The aim is to find the biaxial strain in the (010) plane that gives AlGa2InO6 (Cm) a mean nearest-neighbour distance of 1.8902 Å, to within 0.0010 Å. Runs with SevenNet-l3i5 in SevenNet settle the question. Runs are available only at the following settings: -1.5, -0.75, 0, +0.75 and +1.5 %.

The first run, at 0 %, gives 1.8954 Å. So far the result is too high. It is known that stretching a crystal usually moves its atoms apart, which points the search toward -1.5 %. That run gives 1.8841 Å. A linear estimate from the last two runs points to about -0.69 %. The run is made at -0.75 %, the nearest available setting, and yields 1.8897 Å. This is close enough to 1.8902 Å, so no further runs are needed.

For reference, here are all the runs described above, in the order they were carried out.

```
strain (%)	mean nearest-neighbour distance (Å)
0	1.8954
-1.5	1.8841
-0.75	1.8897
```